Calculations with CHGNet 0.3.0, performed with the chgnet package, are used to establish at which biaxial strain in the (001) plane the mean nearest-neighbour distance of KTaO3 (cubic perovskite) comes to 2.150 Å within 0.004 Å. The settings open to calculation are restricted to -3.6, -2.4, -1.2 and 0 %.

The starting point is -2.4 %, for which 2.143 Å is found.

The value obtained so far is too low. Since stretching a crystal usually moves its atoms apart, the next run is made at 0 %, which gives 2.181 Å.

The target lies between the results at -2.4 % and 0 %, so the next run is made at -1.2 %, between the two. It gives 2.162 Å.

Between -2.4 % and -1.2 %, which are adjacent among the available settings, the result passes through the target of 2.150 Å. Neither setting, however, gives a value within the tolerance. The nearest value, 2.143 Å, is found at -2.4 %, and a straight line between the two results meets the target at about -2.0 %.